The task is to pick from 16 crystals that contain tantalum the one whose maximum zone-centre phonon frequency without LO shift is 419.66 cm⁻¹, to within 20.00 cm⁻¹. Each candidate in turn is calculated with PBE, using CP2K 2026.2. The table below shows the volume per atom of each candidate, as found in earlier calculations.

| candidate | structure | volume per atom (Å³) |
|---|---|---|
| TiTaAl2 | P4/mmm | 16.39 |
| TaAl6W | P4/mmm | 15.62 |
| TaN | WC type | 10.83 |
| TaMoC2 | P-3m1 | 11.16 |
| TaW2Mo | Pmmm | 16.37 |
| TaAlOs2 | Heusler | 14.93 |
| Ta3AlC4 | Cmmm | 10.73 |
| TaAs | I4_1md | 17.61 |
| TaRu3 | Cu3Au type | 14.75 |
| TaWGe2 | P4/mmm | 17.65 |
| TaGaC2 | R3m | 13.64 |
| TaW5 | Cmmm | 16.32 |
| TaAl3 | I4/mmm | 15.90 |
| TaVSi2 | Pmmm | 14.43 |
| TaB2 | P6/mmm | 9.14 |
| LiTa2Mo | Heusler | 16.42 |

In crystals that contain tantalum, a larger volume per atom tends to come with a lower maximum zone-centre phonon frequency without LO shift. Earlier results show this, and it steers the next pick. TaB2 is tried first. Its maximum zone-centre phonon frequency without LO shift is 799.08 cm⁻¹. The result exceeds the target, so a larger volume per atom is needed. TaGaC2 has 13.64 Å³ and gives 768.47 cm⁻¹. Since the value is too high, the next candidate has a larger volume per atom. That is TaWGe2, with 17.65 Å³. Its result is 257.04 cm⁻¹. With a straight line through the last two results, we expect the target near a volume per atom of 16.37 Å³. We take TaW2Mo (16.37 Å³) and get 247.97 cm⁻¹. The result for TaW2Mo moved away from the target, against the rule of thumb. So volume per atom is not all that counts. The search goes on. Since the value is too low, the next candidate has a smaller volume per atom. That is TaVSi2, with 14.43 Å³. Its result is 411.03 cm⁻¹. That matches the target of 419.66 cm⁻¹. The search ends here.